This section finds the biaxial strain in the (001) plane that gives GaP (zinc blende) a minimum direct gap of 2.75 eV, within 0.02 eV. All runs used GLLB-SC as implemented in GPAW 26.7.0. We took the structures from earlier relaxations with PBEsol. Only 0, +0.5, +1 and +1.5 % are available as settings for the runs.

The run at 0 % gives 3.04 eV. An extreme setting was tried first. It gave a value that was too high, which left settings on one side only. The second run, with +1 %, gave 2.80 eV. The value moved toward the target but did not reach it. The next run, at +1.5 %, gives 2.69 eV. The search ended without a setting that meets the tolerance. The results for the neighbouring settings +1 % and +1.5 % bracket the target of 2.75 eV, yet both miss it. +1 % comes closest, at 2.80 eV. A linear fit between the two points crosses the target at about +1.23 %.

All runs described above are collected in the following table, in order.

```
strain (%)	minimum direct gap (eV)
0	3.04
1	2.80
1.5	2.69
```